The share of Bi replaced by As is varied for Mg3Bi2 (C2/m). The aim is a mean nearest-neighbour distance of 2.881 Å, with a tolerance of 0.030 Å. GPAW computes each run with PBEsol. The search is limited to the settings 0, 25, 50, 75 and 100 %.

First run: at 50 %, the value is 2.738 Å.

This is too low. One run does not show which way to go. A second run at 0 % gives 2.952 Å.

A linear estimate puts the target at about 17 %. The closest setting we can use is 25 %. This yields 2.813 Å.

The target 2.881 Å lies between the results for 0 % and 25 %. No setting exists between these two. Neither result is within the tolerance. The best available is 25 %, giving 2.813 Å. A line through both results meets the target at roughly 13 %.